The task is to pick out, from 8 crystals that contain cadmium, a crystal whose formation energy is -0.707 eV/atom within 0.010 eV/atom. Each candidate is calculated in turn with PBEsol, using VASP 6.6.1.

Earlier calculations give the mean nearest-neighbour distance for every candidate, as follows:

```
candidate      structure  mean nearest-neighbour distance (Å)
Be4CdSe5           I-4m2                                2.273
CeIn3Cd2Rh         P-4m2                                2.859
Cd6Te5Se            P3m1                                2.766
Mg2Cd3Ag3          P-6m2                                2.934
Cd3HgTe2SeS           Cm                                2.632
ZnCd2HgS4             P1                                2.424
CdHg3Se2S2          P3m1                                2.571
CdS          zinc blende                                2.526
```

The choice was guided by earlier results for crystals that contain cadmium, where those with a larger mean nearest-neighbour distance mostly had a higher formation energy.

The first candidate was CeIn3Cd2Rh, with a formation energy of -0.331 eV/atom. Since the result is above the target, I moved to a smaller mean nearest-neighbour distance and took ZnCd2HgS4 (2.424 Å), which gave -0.541 eV/atom. The value is too high, so the next choice was Be4CdSe5, whose mean nearest-neighbour distance is smaller at 2.273 Å. It came out at -0.710 eV/atom. Since that is close enough to -0.707 eV/atom, this crystal is the one the search was meant to find, and the search ends after three runs.